The question is which of 14 crystals that contain arsenic has a maximum zone-centre phonon frequency without LO shift equal to 269 cm⁻¹ to within 8 cm⁻¹. Candidates are calculated one after another with LDA, using CP2K 2026.2.

The following table gives the mean atomic mass of every candidate, which is available in advance.

| candidate | structure | mean atomic mass (u) |
|---|---|---|
| Ga3In2As5 | I-4m2 | 81 |
| Al2Ga2SbAs3 | Pm | 67 |
| Ga4SbAsP2 | P-42m | 67 |
| AlIn2AsP2 | I-4m2 | 66 |
| Al4AsP3 | P3m1 | 34 |
| GePbAsP | R3m | 96 |
| In6As5P | P3m1 | 91 |
| In2AsP | P3m1 | 84 |
| CdSiAs2 | P3m1 | 73 |
| Al2Ga2Sb3As | R3m | 79 |
| CuBiAsCl | P3m1 | 96 |
| Al3As2P | P3m1 | 44 |
| TiAsCl | P3m1 | 53 |
| AlBAsN | P-6m2 | 32 |

Among crystals that contain arsenic, a higher mean atomic mass has mostly gone with a lower maximum zone-centre phonon frequency without LO shift in earlier results. The next candidate is chosen on this basis.

Run 1, AlBAsN: 964 cm⁻¹. Since the value exceeds the target, the search moves to a higher mean atomic mass. CuBiAsCl, at 96 u, gives 271 cm⁻¹. This is the crystal that was looked for. No further candidates are examined.